The strain along [001] under uniaxial stress at which the density of Ir2B3 (C2/m) reaches 13.581 g/cm³, within 0.004 g/cm³, is sought. It is determined by calculations with PBE in VASP. Calculations are available only at the settings -1.5, -0.75, 0, +0.75 and +1.5 %.

The initial run is carried out at 0 % and gives 13.562 g/cm³. So far the value is too low. It is known that stretching a crystal usually lowers its density, and the search is therefore moved to -1.5 %, where 13.607 g/cm³ results. A linear estimate from the last two results places the target near -0.63 %. The closest setting available is -0.75 %, which yields 13.583 g/cm³. With this result inside the tolerance, the search is complete after three runs.